# Finding the biaxial strain in the (010) plane for a target volume per atom in Co2MoB4 (Immm)

The task is to find the biaxial strain in the (010) plane that gives Co2MoB4 (Immm) a volume per atom of 8.137 Å³. The result may differ from the target by 0.030 Å³. Each run uses PET-MAD-S 1.6 in UPET. Calculations are available only at -3, -1.5, 0, +1.5 and +3 %.

The first run is at 0 %. It gives 8.045 Å³.

At this point the value is too low. The relevant fact is that stretching a crystal usually gives it more volume. This points to +1.5 % as the next setting. The run gives 8.207 Å³.

Settings 0 % and +1.5 % sit next to each other in the range. Their results bracket the target of 8.137 Å³. Yet both are outside the tolerance. We report +1.5 % as the closest, with 8.207 Å³. A linear estimate between them gives about +0.9 %.